Goal: the strain along [100] under uniaxial stress at which TiNbN2 (C2/m) has a volume per atom of 9.872 Å³, within 0.006 Å³. Calculations with PET-OMAD-S in UPET 0.3.1. The settings are limited to -1.6, -0.8, 0, +0.8 and +1.6 %.

Start at +1.6 %, giving 9.989 Å³. Value too high. Because stretching a crystal usually gives it more volume, the search moves to +0.8 %. Result: 9.959 Å³. By a linear estimate the target lies at about -1.52 %. Next run at -1.6 %, the nearest setting: 9.872 Å³. This is within tolerance, and the search ends after three runs.